Finding the pressure that gives SiC (P6_3mc) the wanted lattice parameter a

This entry searches for the pressure at which the lattice parameter a of SiC (P6_3mc) is 3.071 Å, allowing 0.003 Å. PBE calculations in Quantum ESPRESSO supply the values. The calculations can be set up at 0, 5, 10 and 15 GPa, and at no other settings.

The run at 0 GPa comes out at 3.093 Å.

So far the result is too high. It is known that pressure usually shortens the lattice parameters. That points to 10 GPa as the next setting, and it gives 3.049 Å.

Linearly, the last two runs point to about 5.0 GPa. The run at 5 GPa, as close as the settings allow, gives 3.070 Å.

This meets the target of 3.071 Å within the tolerance, which ends the search.